Our goal here: a lattice parameter c of 5.98 Å for MgCu2F12 (P-4m2), within 0.01 Å, by choosing the right pressure. All runs are done with r2SCAN+D3(BJ) in VASP. The available settings are 0, 0.5, 1 and 2 GPa. Nothing in between can be computed.

The first run, at 0 GPa, gives 6.09 Å. It helps to remember that pressure usually shortens the lattice parameters. Our value is too high, so 0.5 GPa is the next setting on the right side, and it gives 6.04 Å. Fitting a straight line to the last two points gives about 1.10 GPa. The closest setting we can use is 1 GPa, with a result of 5.98 Å. That is close enough to 5.98 Å, and the search ends after three runs.